Using rVV10 in the unnamed plane-wave code, we calculate the effective hole mass of 9 crystals of space group P3m1 that contain tellurium one at a time until one comes to 0.19 mₑ, within 0.04 mₑ. Earlier calculations give the following values of minimum direct gap for the candidates.

| candidate | minimum direct gap (eV) |
|---|---|
| ScGe2SbTe5 | 0.46 |
| PTeI | 0.77 |
| ZnPbTe2 | 1.20 |
| GeBi3SbTe7 | 0.32 |
| Mo2TeSeS2 | 1.07 |
| W2MoTe6 | 0.86 |
| AsTeI | 0.96 |
| WMo3Te7Se | 0.73 |
| Sc2GeSb2Te7 | 0.53 |

We choose with a rule drawn from earlier results for crystals of space group P3m1 that contain tellurium: a larger minimum direct gap mostly means a larger effective hole mass.

The first candidate is Mo2TeSeS2, with an effective hole mass of 0.95 mₑ.

Too high. The next candidate, Sc2GeSb2Te7, has a smaller minimum direct gap (0.53 eV) and gives 0.34 mₑ.

The linear estimate from the last two results places the target near a minimum direct gap of 0.40 eV. The closest remaining candidate is ScGe2SbTe5, at 0.46 eV, which yields 0.16 mₑ.

This is the crystal we were looking for, and the search ends here.